The band gap of YSc2In2N5 (Imm2) is to be brought to 1.259 eV, within 0.007 eV, by adjusting the biaxial strain in the (001) plane. All runs use PBE in SIESTA. Only the settings -0.8, 0, +0.8 and +1.6 % are accessible to the calculations.

At −0.8 %, the initial calculation yields 1.171 eV.

An extreme setting was used for the first run, and the resulting value fell short of the target. The remaining settings all lie on one side of it. Of these, 0 % came next and gave 1.259 eV. This lies within the tolerance, and the search ends here.